Finding a chosen work function in one of the films with (111) faces

Which of 16 films with (111) faces has a work function of 4.347 eV, within 0.050 eV? The work function is calculated for one candidate at a time, with PBE in VASP.

Earlier calculations give the mean nearest-neighbour distance for every candidate. These values are listed here.

```
candidate       crystal structure                     film  mean nearest-neighbour distance (Å)
Au(111)                       fcc                    9.4 Å                                 2.93
Sn(111)                         –   8 Å, Sn at the surface                                 3.29
Nb2Rh3Ir3(111)                  –   9 Å, Rh at the surface                                 2.64
Ru(111)                         –  11 Å, Ru at the surface                                 2.62
PtSn2(111)               fluorite                   11.3 Å                                 2.79
LaBi3(111)             Cu3Au type                   11.6 Å                                 3.37
Ti4Ni3Mo2(111)                  –  10 Å, Mo at the surface                                 2.45
Sr6CaLa(111)                    –  14 Å, La at the surface                                 4.00
NiCu2(111)               fluorite                   12.7 Å                                 2.35
ZrIr3(111)             Cu3Au type                    6.9 Å                                 2.75
Ni2Ir4P3(111)                   –  10 Å, Ni at the surface                                 2.37
NbZn3(111)             Cu3Au type                    4.5 Å                                 2.59
GaInAu(111)                     –   7 Å, In at the surface                                 2.72
Fe3Ni3Pt2(111)                  –   9 Å, Ni at the surface                                 2.52
InAg3(111)                      –  10 Å, Ag at the surface                                 2.97
Ni3Si(111)             Cu3Au type                   10.1 Å                                 2.46
```

For films with (111) faces, earlier results link mean nearest-neighbour distance and work function. A larger mean nearest-neighbour distance mostly means a smaller work function. The next candidate is chosen on that basis.

The first candidate is Ti4Ni3Mo2(111). Its work function comes out as 4.462 eV. That is too high. Next comes a crystal with a larger mean nearest-neighbour distance: Fe3Ni3Pt2(111), at 2.52 Å. It gives 4.939 eV. The result for Fe3Ni3Pt2(111) moved away from the target, against the rule of thumb. The mean nearest-neighbour distance is not all that counts. The search goes on. To bring the value down, we take Au(111), which has a larger mean nearest-neighbour distance (2.93 Å). This gives 5.177 eV. Au(111) went the wrong way. So the mean nearest-neighbour distance alone does not decide the result. The search continues. Since the result is too high, LaBi3(111) follows, its mean nearest-neighbour distance being larger at 3.37 Å. It gives 3.844 eV. Linear estimate: mean nearest-neighbour distance about 3.20 Å. Closest left: Sn(111), at 3.29 Å. Value: 3.903 eV. The value is too low, so the search moves to a smaller mean nearest-neighbour distance. InAg3(111) has 2.97 Å, and its result is 4.348 eV. The target was 4.347 eV. This crystal meets it. No further candidates are needed.